Among 10 crystals that contain silicon, we look for one with an elastic constant C33 of 389.5 GPa, to within 9.0 GPa. Each candidate is calculated in turn with PBEsol, using the unnamed code.

The table below gives the volume per atom of the candidates, as found in earlier calculations.

| candidate | structure | volume per atom (Å³) |
|---|---|---|
| MoSiGe | I4mm | 14.040 |
| ZrTaSi2 | P4/mmm | 17.664 |
| Cu2Si | P-62m | 11.947 |
| MoSiC2 | P6_3mc | 11.482 |
| Ru4Si3C | R3 | 12.345 |
| SiGe4 | R-3m | 22.172 |
| HfCu2Si2 | I4/mmm | 13.864 |
| ScPdSi | P-62m | 15.987 |
| Ti2SiGeO8 | I-4m2 | 10.060 |
| ZnSiO3 | R3c | 8.407 |

For crystals that contain silicon, earlier results suggest that where the volume per atom is larger, the elastic constant C33 is mostly lower. That points us toward the next candidate.

We start with HfCu2Si2, which gives 254.9 GPa. Since the value is too low, we pick a candidate with a smaller volume per atom. That is ZnSiO3, at 8.407 Å³, which yields 386.3 GPa. This crystal satisfies the requirement, and we can stop after two runs.